We look for the pressure that brings the mean nearest-neighbour distance of Cu2ZnSnS4 (I-4) to 2.2422 Å, to within 0.0050 Å, calculating with PBEsol in VASP 6.6.1. Calculations were possible only at 0, 4, 8 and 16 GPa.

Starting with 0 GPa, we get 2.3024 Å.

The value so far is too high. Since pressure usually brings the atoms closer together, the next setting should lie on the side that corrects this, so we try 4 GPa, which gives 2.2674 Å.

The straight line through the last two points meets the target at roughly 6.9 GPa. At 8 GPa, the closest available setting, the result is 2.2387 Å.

The result is within the tolerance, so the search is complete after three runs in total.